We want a crystal among 8 crystals of space group P-4m2 whose band gap is 1.82 eV to within 0.09 eV. Each candidate is calculated separately with G0W0@PBEsol in VASP 6.6.1. The calculations start from structures that had already been relaxed with PBEsol.

The table lists the known mean atomic mass of every candidate.

```
candidate   mean atomic mass (u)
AlGa3As2P2                 55.99
ZrHfS4                     66.33
ZrHfSe4                    97.60
ZrSiO4                     30.55
Al2Ga2As3P                 56.14
ZrGeO4                     37.98
ZrHfO4                     55.62
YGaN2                      46.66
```

In earlier results on crystals of space group P-4m2, the band gap was mostly smaller for those with a higher mean atomic mass. This trend guides the choice.

The search starts with Al2Ga2As3P, which yields 1.66 eV. The result lies below the target. A crystal with a lower mean atomic mass comes next, ZrHfO4 (55.62 u), and gives 6.00 eV. The result lies above the target. A crystal with a higher mean atomic mass comes next, AlGa3As2P2 (55.99 u), and gives 1.80 eV. After three runs, AlGa3As2P2 reaches 1.80 eV, close enough to 1.82 eV.